We want to find the pressure at which GaAlP2 (P3m1) has a lattice parameter a of 3.830 Å, within 0.010 Å. The runs are done with MACE-MPA-0 in MACE 0.3.16. Keep in mind that calculations are available only at 0, 5, 10 and 20 GPa, so the answer has to be one of these settings.

We start at 0 GPa and obtain 3.898 Å.

So far the result is too high. Recall that pressure usually shortens the lattice parameters. Following that, we try 5 GPa next and obtain 3.830 Å. The result lies within the tolerance, and we are done.